# Finding a crystal with a given minimum direct gap among crystals of four elements

We are looking for a crystal among 13 crystals of four elements whose minimum direct gap is 3.3 eV to within 0.1 eV. The minimum direct gap is calculated for one candidate after another, using PBE0@PBE in GPAW. Keep in mind that a different method, PBEsol, was used to relax the crystal structures before these calculations were done.

The mean atomic mass is already known for every candidate and is listed in the table below.

```
candidate	mean atomic mass (u)
AlGaIn2S6 (P1)	51.87
LaAlInN3 (P3m1)	53.79
BaZnSO (Cmcm)	62.69
SrZr2PbO6 (I-42m)	57.33
Ga5SbAs2P2 (Cm)	68.22
Al2Ga2AsP3 (Pm)	45.16
Li2AlInTe4 (I-4)	83.26
BaSrAs4O12 (P2/m)	39.81
Mg2SnH2O5 (Imm2)	24.93
Zn6TeSe3S2 (C2)	68.41
MgZnAl4O8 (F-43m)	23.26
SiGeSn2O8 (Cmmm)	38.84
GaInHgS4 (Aem2)	73.34
```

Among crystals of four elements, earlier results show that the minimum direct gap is mostly smaller when the mean atomic mass is higher. This guided which candidate we tried.

Our first choice is SrZr2PbO6, with a calculated minimum direct gap of 5.6 eV. That lies above the target, so we move to Li2AlInTe4, which has a higher mean atomic mass of 83.26 u. The calculation gives 3.3 eV. This is the crystal we were looking for, so the search ends here after two runs.